This search asks at which strain along [001] under uniaxial stress Fe3Co3Ni5Pt (Pm) reaches a uniaxial stress of -3.6 GPa, within 0.5 GPa. VASP with PBEsol supplies the values. The available runs use -2.4, -1.2, +1.2 and +2.4 %, and nothing lies in between.

The search begins at +1.2 %, which gives 2.5 GPa. So far the value is too high. We know that more stretching needs more tensile stress. This points to -2.4 % as the next setting, and it yields -5.0 GPa. A linear estimate from the last two runs puts the target near -1.7 %. We run the nearest available setting, -1.2 %, and obtain -2.5 GPa. Since -3.6 GPa falls between the results of the adjacent settings -2.4 % and -1.2 %, and both lie outside the tolerance, no setting succeeds. The nearest is -1.2 % with -2.5 GPa. A linear estimate puts the target at roughly -1.7 %.